This search concerns MgTiO3 (P4mm). We want its density to come to 3.72 g/cm³, within 0.02 g/cm³, by choosing the pressure. Each setting is calculated with LDA in GPAW 26.7.0. Only a fixed set of settings is available. These are 0, 5, 10 and 15 GPa.

At 0 GPa, the first run gives 3.40 g/cm³. The result so far is too low. We know that pressure raises the density. So the next run uses 5 GPa. It gives 3.59 g/cm³. By a straight line through the last two points, the target lies at about 8.4 GPa. We run at 10 GPa, the nearest setting. This gives 3.73 g/cm³. This value is close enough to the target. No further runs are needed.